This section locates the share of Si replaced by Zr at which the calculated mean nearest-neighbour distance of SiS2 (CdI2 type) equals 2.36 Å, within 0.01 Å. All runs use r2SCAN+D3(BJ) in the unnamed code. The accessible settings are restricted to 0, 25, 50, 75 and 100 %.

We start at 100 % and obtain 2.56 Å. The opening run at the edge of the range produced a value that is too high. With one side excluded, the search continues at 50 %, which yields 2.38 Å. The step was too small, though correctly directed. The next run, at 25 %, gives 2.35 Å. The search is complete after three runs, since this value matches the target within the tolerance. By interpolation, the setting for exactly 2.36 Å is about 33.3 %.